At which biaxial strain in the (001) plane does the volume per atom of MnFeCo3Ni3 (P-4m2) reach 11.13 Å³, within 0.02 Å³? We answer this with r2SCAN calculations in VASP. Only the settings -3, -2, -1 and 0 % are available, so the search is limited to these values.

The first run, at 0 %, gives 11.22 Å³. Because stretching a crystal usually gives it more volume and the current value is too high, the next setting to try is -1 %. This yields 11.12 Å³. The value lies within the tolerance of the target, so no further runs are needed.